Here we have 10 crystals of space group Immm, and we want the one whose transverse speed of sound is 5.15 km/s, give or take 0.10 km/s. The transverse speed of sound of each candidate gets calculated with SevenNet-l3i5 in SevenNet 0.13.0, one after the other. The table below lists the volume per atom of each candidate, known from earlier calculations.

| candidate | volume per atom (Å³) |
|---|---|
| Co2Ir | 12.0 |
| Ti2SiGeO8 | 9.8 |
| CaHf4Zn2SnO12 | 12.5 |
| CoMo3 | 14.7 |
| YSc2N3 | 12.7 |
| Ni2Pd | 12.5 |
| Zr2Hf3N5 | 11.9 |
| Mg3ZnF8 | 11.5 |
| Zr2MoN3 | 11.8 |
| Nb2CrCN2 | 10.4 |

Because earlier results for crystals of space group Immm show a larger volume per atom mostly paired with a lower transverse speed of sound, the volume per atom guides which candidate to try. Our first calculation is for YSc2N3, which comes to 5.01 km/s. This undershoots. The search turns to CaHf4Zn2SnO12, whose volume per atom is smaller at 12.5 Å³. The result is 3.11 km/s. So CaHf4Zn2SnO12 is a step the wrong way, which tells us there's more to this than the volume per atom. Since the value falls short of the target, the search moves to a smaller volume per atom and takes Ti2SiGeO8 (9.8 Å³). Its result is 5.10 km/s. This is the crystal that meets 5.15 km/s, and we stop.